Sr2SnO4 (I4/mmm): finding the biaxial strain in the (100) plane that gives a chosen volume per atom

I looked for the biaxial strain in the (100) plane at which Sr2SnO4 (I4/mmm) has a volume per atom of 15.9 Å³, allowing 0.1 Å³ either way, and used SevenNet-0 in SevenNet 0.13.0 for every run. The available settings are -2.4, -1.2, 0, +1.2 and +2.4 %. No runs are possible between or beyond these values.

The search began at 0 %, with a result of 15.4 Å³.

The value so far is too low. Since stretching a crystal usually gives it more volume, I moved to +2.4 %, which gave 15.9 Å³.

Since this lies within the tolerance, no further runs were needed. The search took two runs in total.